# Reaching a target mean nearest-neighbour distance for Cs2CdCl4 (I4/mmm) by varying the share of Cl replaced by F

We look for the share of Cl replaced by F that brings the mean nearest-neighbour distance of Cs2CdCl4 (I4/mmm) to 2.496 Å, with a tolerance of 0.006 Å. The calculations use PBE as implemented in VASP 6.6.1. We can run calculations at 0, 25, 50, 75 and 100 %, and at no other settings.

The search begins at 75 %, with a result of 2.508 Å.

The result lies above the target. To learn which way to go, we add a run at 50 %, which gives 2.521 Å.

A linear estimate from the last two results puts the target near 98 %. We therefore run at 100 %, the closest available setting, and obtain 2.479 Å.

No available setting works here. The neighbouring settings 75 % and 100 % bracket the target of 2.496 Å, yet both miss it by more than the tolerance. The closest result comes from 75 %, at 2.508 Å. Drawing a straight line between the two results puts the target at roughly 85 %.